The strain along [100] under uniaxial stress that gives BiO2 (C2/c) a chosen maximum zone-centre phonon frequency without LO shift

The target is a maximum zone-centre phonon frequency without LO shift of 648.86 cm⁻¹ for BiO2 (C2/c), within 1.00 cm⁻¹. The setting to vary is strain along [100] under uniaxial stress. Each run uses PBEsol in the unnamed plane-wave code. The settings at which a calculation may be performed are restricted to -2.4, -1.6, -0.8 and 0 %.

Start at 0 %. The result is 633.27 cm⁻¹. The first run used a setting at one end of the range. Its result was too low. Only settings on one side remain. The next run uses −0.8 %. It gives 639.44 cm⁻¹. The last change helped but fell short. Continue in the same direction to −2.4 %. There the value is 651.50 cm⁻¹. Now the target is enclosed by the runs at −2.4 % and −0.8 %. The next setting, −1.6 %, sits between them. It gives 645.54 cm⁻¹. Result: no setting fits. The neighbours −2.4 % and −1.6 % straddle the target of 648.86 cm⁻¹. Both miss it by more than the tolerance. The closer value is 651.50 cm⁻¹, for −2.4 %. A straight line between the two results reaches the target at about −2.05 %.